### Setting the biaxial strain in the (100) plane to reach a target mean nearest-neighbour distance in CdCoCl4 (C2/m)

At which biaxial strain in the (100) plane does the mean nearest-neighbour distance of CdCoCl4 (C2/m) come to 2.4850 Å, within 0.0010 Å? We answered this with rev-vdW-DF2 calculations in VASP. Only -1.2, 0, +1.2 and +2.4 % are available as settings for the runs.

A first calculation at 0 % yields 2.4779 Å.

The current result is too low. Because stretching a crystal usually moves its atoms apart, the search moved to +2.4 %, which gave 2.4935 Å.

The linear estimate is +1.1 %. The nearest setting we can use is +1.2 %. It gives 2.4853 Å.

This meets the target within the tolerance. The search required three runs.